## The pressure at which KHf2InO6 (P4/mmm) attains a given band gap

The pressure is sought at which KHf2InO6 (P4/mmm) has a band gap of 0.58 eV, within 0.01 eV, using calculations with r2SCAN in VASP. No settings other than 0, 2.5, 5 and 7.5 GPa were accessible to the calculations.

The search starts at 7.5 GPa, which gives 0.62 eV. The first run, at the extreme end of the available settings, gives a value above the target, so only the settings on one side remain. The next is 5 GPa, which gives 0.58 eV. This lies within the tolerance, and the search ends after two runs.